**A search over the pressure for a desired lattice parameter a in SrSe (rock salt)**

The question considered here is which pressure brings the lattice parameter a of SrSe (rock salt) to 6.08 Å, to within 0.01 Å. It is answered by calculations in UPET 0.3.1 with PET-MAD-S 1.6+D3(BJ). Runs were possible at 0, 2, 4 and 8 GPa only, and the discussion below is confined to these settings.

The first calculation, at 0 GPa, gives 6.23 Å. At 2 GPa, the calculation gives 6.15 Å. This setting was selected because the preceding value was too high and because pressure usually shortens the lattice parameters. The straight line defined by the last two results crosses the target at roughly 3.8 GPa. The run at 4 GPa, the nearest setting, gives 6.08 Å. With this result, the target of 6.08 Å is met within the tolerance, and the search concludes after three runs.